# Bulk modulus among crystals that contain boron

The task is to find, among 9 crystals that contain boron, one with a bulk modulus of 189.3 GPa, within 7.0 GPa. Candidates are calculated one by one with PET-OMat-S in UPET 0.3.1.

We start from earlier calculations of the formation energy. The table gives it for every candidate.

```
candidate,structure,formation energy (eV/atom)
VMnB4,Pmmm,-0.4953
GaInBN3,Imm2,-0.1356
Ta2B,Pbcn,-0.3236
Al3BP2N2,Pm,-0.7024
AlB3As2P2,Cm,-0.0920
AlGa2BAs4,R3m,-0.1404
Al4BSb2As3,R3m,-0.0461
Hf2Nb4B5,C2,-0.5206
AlGaB2N4,Pm,-0.7221
```

For crystals that contain boron, formation energy and bulk modulus mostly move in opposite directions in earlier results. A higher formation energy thus points to a lower bulk modulus. This rule is limited to crystals that contain boron. The first candidate is AlGa2BAs4. Its bulk modulus comes out at 69.3 GPa. Too low. Next comes Hf2Nb4B5, whose formation energy is lower at -0.5206 eV/atom. Its result is 187.3 GPa. This is within the tolerance. The search is complete.